# Selecting from crystals of two elements by elastic constant C12

One at a time, 9 crystals of two elements are calculated with r2SCAN+D3(BJ) in the unnamed plane-wave code until one has an elastic constant C12 of 59 GPa, within 3 GPa.

Earlier calculations supply the following values of formation energy:

\begin{tabular}{lrr}
\hline
candidate & structure & formation energy (eV/atom) \\
\hline
Y2O3 & Ia-3 & -3.93 \\
CO2 & rutile & -1.40 \\
Se2C & rutile & 0.68 \\
GaSe & R3m & -0.68 \\
CS2 & rutile & 0.21 \\
NbS2 & P6\_3/mmc & -1.28 \\
WSe2 & P6\_3/mmc & -0.62 \\
MoS2 & P6\_3/mmc & -1.07 \\
PtS2 & CdI2 type & -0.52 \\
\hline
\end{tabular}

Earlier results for crystals of two elements show that those with a higher formation energy mostly have lower values of elastic constant C12. This guides the choice.

The search starts with WSe2: 42 GPa.

Too low. Moving to a lower formation energy, the next candidate is NbS2 (−1.28 eV/atom), which yields 72 GPa.

By a straight line through the last two points, the target lies at a formation energy near −0.99 eV/atom. The closest candidate left, MoS2 at −1.07 eV/atom, yields 61 GPa.

MoS2 gives 61 GPa, which meets the target.